Calculations with r2SCAN in the unnamed plane-wave code serve to determine the pressure at which K2TeCl6 (Fm-3m) reaches a mean nearest-neighbour distance of 2.7543 Å, within 0.0040 Å. Calculations can be carried out only at the following settings: 0, 1, 2 and 4 GPa.

The first run, at 0 GPa, gives 2.7779 Å.

Because pressure usually brings the atoms closer together, a value that is too high indicates which side to search next. The choice is 1 GPa, giving 2.7547 Å. This meets the target of 2.7543 Å within the tolerance, and no further runs are needed after two runs.